Target: a volume per atom of 26.62 Å³, within 0.40 Å³, among 16 crystals that contain sulfur. Method: rev-vdW-DF2 in CP2K, one candidate per run.

For every candidate, the mean atomic mass is known in advance:

| candidate | mean atomic mass (u) |
|---|---|
| Ge8Se7S (Pm) | 73 |
| HfReSe2S2 (P3m1) | 98 |
| ScNbS4 (P2/m) | 44 |
| WMo3S8 (Cmcm) | 61 |
| ZnCu2SnTeSe2S (P1) | 79 |
| CdS (P6_3mc) | 72 |
| ZrS (P4/nmm) | 62 |
| TlS (I4/mcm) | 118 |
| GaAuS2 (I-42d) | 83 |
| HfPdS4 (P2/m) | 69 |
| ZnCu2SnSe3S (P1) | 73 |
| NbMo3SeS7 (Pm) | 57 |
| In6Se5S (Cm) | 93 |
| HfPtTe2S2 (Pm) | 115 |
| HfTeS (P3m1) | 113 |
| HfMoS4 (P-6m2) | 67 |

For crystals that contain sulfur, earlier results suggest that the mean atomic mass and the volume per atom mostly rise together. Candidates with a higher mean atomic mass are therefore expected to have a larger volume per atom.

The first candidate is ZnCu2SnTeSe2S, with a volume per atom of 24.49 Å³.

The value is too low, so the search turns to a higher mean atomic mass: HfReSe2S2, at 98 u, gives 21.05 Å³.

This runs against the rule of thumb: the result for HfReSe2S2 lies further from the target. The mean atomic mass is therefore not the only thing that matters, and the search proceeds. Since the value is too low, the next crystal should have a higher mean atomic mass. The choice is TlS, at 118 u, and it yields 26.67 Å³.

With this the search is complete. This crystal meets the target of 26.62 Å³ within the tolerance.